The task was to find the biaxial strain in the (0001) plane at which the density of Ge3Sn3N8 (R3) reached 6.207 g/cm³, within 0.010 g/cm³. This was answered with calculations using PET-OMat-S in UPET. Calculations were possible only at -2.4, -1.6, -0.8 and 0 %, so the search was restricted to these settings.

Starting at 0 %, the calculation returned 5.994 g/cm³.

Because stretching a crystal usually lowers its density, a value that was too low pointed towards −1.6 %. The run at −1.6 % gave 6.137 g/cm³.

A linear estimate from the last two runs put the target at about −2.38 %, so we ran at −2.4 %, the closest setting available. It gave 6.213 g/cm³.

This was close enough to the target, and we stopped the search at that point.